Aim of this series: the biaxial strain in the (001) plane giving PbTiO3 (P4mm) an elastic constant C12 of 104.84 GPa within 0.50 GPa, found from runs with PBEsol in Quantum ESPRESSO 7.5. Runs were possible only at -2, -1, 0, +1 and +2 %.

The first run, at 0 %, gave 103.27 GPa. Too low. With only one point the direction was not known, so a second run followed at −2 %, giving 107.05 GPa. A straight line through the last two runs reached the target at about −0.8 %. The nearest available setting was −1 %, which gave 104.58 GPa. The search ended here, since the result was inside the tolerance. Total: three runs.